# Selecting from gallium-doped crystals that contain oxygen by change in volume per atom

This section looks for a crystal among 10 gallium-doped crystals that contain oxygen whose change in volume per atom is 1.16 %, within 0.10 %. Candidates are calculated one after another with r2SCAN in the unnamed code. Listed below is the distance to the site's neighbours of the candidates, as found in earlier calculations.

| candidate | crystal structure | defect | mean distance to neighbours (Å) |
|---|---|---|---|
| CaCu2O3 | Pmmn | Ga-doped, cell of 48 atoms | 1.94 |
| Ba2ZrTiO6 | Amm2 | Ga-doped, cell of 40 atoms | 1.94 |
| Si3GeO8 | C2 | Ga-doped, cell of 48 atoms | 1.81 |
| MgZn3O4 | Cm | Ga-doped, −2.4% biaxial strain in the (11-20) plane, cell of 32 atoms | 1.88 |
| Pt2Bi2O7 | Fd-3m | Ga-doped, cell of 44 atoms | 2.02 |
| In2Si2O7 | Fd-3m | Ga-doped, cell of 44 atoms | 1.96 |
| Al2CoO4 | spinel | Ga-doped, cell of 56 atoms | 1.87 |
| Sr2NbAlO6 | Fm-3m | Ga-doped, cell of 40 atoms | 1.95 |
| InCuO2 | R-3m | Ga-doped, cell of 28 atoms | 2.02 |
| In2O3 | R-3c | Ga-doped, cell of 30 atoms | 2.05 |

For gallium-doped crystals that contain oxygen, earlier results suggest that the change in volume per atom is mostly smaller where the distance to the site's neighbours is larger. Candidates are chosen with this in mind. For Ga-doped InCuO2, the first candidate, the result is -3.13 %. The result falls short of the target. Moving to a smaller distance to the site's neighbours, the next candidate is Ga-doped Si3GeO8 (1.81 Å), which gives 1.14 %. The search ends here, since this crystal meets the target of 1.16 %.